Among 11 crystals of space group P-3m1 that contain silicon, we look for one with a density of 3.046 g/cm³, to within 0.300 g/cm³. Each candidate is calculated in turn, with PBEsol in VASP.

We start from the known mean atomic mass of each candidate:

\begin{tabular}{lr}
\hline
candidate & mean atomic mass (u) \\
\hline
SrAl2Si2 & 40 \\
AlIr2Si2 & 94 \\
Pt2Si3 & 95 \\
AlPd2Si2 & 59 \\
Ta2Co3Si4 & 72 \\
Ti2Co3Si4 & 43 \\
Ba2CaSi6 & 54 \\
NiSi2 & 38 \\
Ca2SiO4 & 25 \\
Cr2CdSiO6 & 34 \\
TiSiO4 & 23 \\
\hline
\end{tabular}

Earlier results for crystals of space group P-3m1 that contain silicon show that those with a higher mean atomic mass mostly have a higher density. We use this to guide the choice.

Starting with Cr2CdSiO6, we get 4.947 g/cm³. That is too high, so next we take a crystal with a lower mean atomic mass: TiSiO4, whose mean atomic mass is 23 u. It gives 1.912 g/cm³. Going by a straight line through the last two points, a mean atomic mass of about 27 u should hit the target. The nearest candidate left is Ca2SiO4 (25 u), giving 3.169 g/cm³. So this is the crystal we wanted, and the search ends here.